# Finding a crystal with a given effective electron mass among crystals that contain indium

We had 9 crystals that contain indium and wanted one with an effective electron mass of 0.188 mₑ, give or take 0.010 mₑ. Each candidate took its own PBEsol calculation in SIESTA, one after the other. The geometries came from an earlier relaxation with PBE. From earlier calculations we already had the minimum direct gap of each candidate, listed below.

| candidate | structure | minimum direct gap (eV) |
|---|---|---|
| Y3Al3In2N8 | Pm | 1.351 |
| GaInSnO5 | P2/m | 1.003 |
| Al3Ga4InN8 | Cm | 1.774 |
| ScAlGaInO6 | Cm | 2.601 |
| GaInP2 | Cm | 0.735 |
| Sc2InN3 | P-3m1 | 1.028 |
| TaInSn2O6 | P4/mmm | 1.697 |
| ScAl2InO6 | R3 | 3.375 |
| AlIn4P5 | R3m | 0.806 |

For crystals that contain indium, earlier results suggested that when the minimum direct gap was larger, the effective electron mass was mostly larger too. That steered the choice.

1. The first candidate was AlIn4P5, and its effective electron mass came out as 0.069 mₑ.
2. That was too low, so the next crystal had a larger minimum direct gap. It was Al3Ga4InN8, with 1.774 eV, and it gave 0.193 mₑ.

That result met the target, and we were done after two runs.